The task: find, among 10 crystals that contain silver, one with a mean nearest-neighbour distance of 2.492 Å, to within 0.030 Å. Each candidate is calculated separately with PBEsol in VASP 6.6.1.

Each candidate has a known mean atomic mass, as follows:

| candidate | structure | mean atomic mass (u) |
|---|---|---|
| K2AgMoBr6 | Fm-3m | 76.14 |
| AlGaAg6F12 | R-3m | 48.60 |
| CdAg2PbTeS3 | Cm | 94.89 |
| CuAg2O3 | C2/c | 54.55 |
| Ag4Cl3F | P4/mmm | 69.60 |
| MgAgP | P4/nmm | 54.38 |
| In2CuAgS4 | Ama2 | 66.16 |
| NiAg5Sn2 | Pmm2 | 104.43 |
| Ti2Al3AgRu4 | P4mm | 68.88 |
| NiCu2Ag3Sb2 | R3m | 94.11 |

For crystals that contain silver, a higher mean atomic mass mostly means a larger mean nearest-neighbour distance. We use this to choose the next candidate. We start with CuAg2O3. The result is 1.974 Å. Since the result is too low, we choose a crystal with a higher mean atomic mass. This is CdAg2PbTeS3, at 94.89 u. Its result is 2.534 Å. A straight line through the last two results puts the target at a mean atomic mass of about 91.86 u. Of the remaining candidates, NiCu2Ag3Sb2 comes nearest (94.11 u). It gives 2.668 Å. For NiCu2Ag3Sb2, the value moved the wrong way. The mean atomic mass alone does not decide the result. We continue. Since the result is too high, we choose a crystal with a lower mean atomic mass. This is Ag4Cl3F, at 69.60 u. Its result is 2.492 Å. So this is the crystal we were looking for.